## Screening crystals of space group F-43m that contain oxygen for a chosen volume per atom

Here is a search problem. Which of these 10 crystals of space group F-43m that contain oxygen has a volume per atom of 19.0 Å³ to within 0.8 Å³? We answer it with the unnamed plane-wave code at the PBE level, one candidate after another.

The table below gives the mean atomic mass of each candidate, which is known beforehand.

```
candidate   mean atomic mass (u)
HfO2                       70.16
La4HfO                    125.02
Zn5BiO                     78.84
NaSrYWO6                   47.94
SnO2                       50.24
AlO2                       19.66
MgZnO4                     25.61
ScZr4O                     70.98
BaSrInSbO6                 55.75
Hg2O                      139.06
```

For crystals of space group F-43m that contain oxygen, earlier results show the mean atomic mass and the volume per atom mostly rising together, so a higher mean atomic mass suggests a larger volume per atom. That guides our choice.

Starting with La4HfO, we get 37.4 Å³.

Too high a result points to a lower mean atomic mass, and NaSrYWO6, at 47.94 u, is calculated next, yielding 14.3 Å³.

Using a linear estimate through the last two points, we aim for a mean atomic mass of about 63.62 u. That leads us to HfO2, with 70.16 u, and the result is 10.7 Å³.

So HfO2 did not behave as the rule of thumb predicts. The mean atomic mass does not tell the whole story, but we continue the search. Since the result is too low, Zn5BiO comes next. Its mean atomic mass of 78.84 u is higher. The calculation gives 19.1 Å³.

So Zn5BiO is our answer, with 19.1 Å³. We reached it in four runs.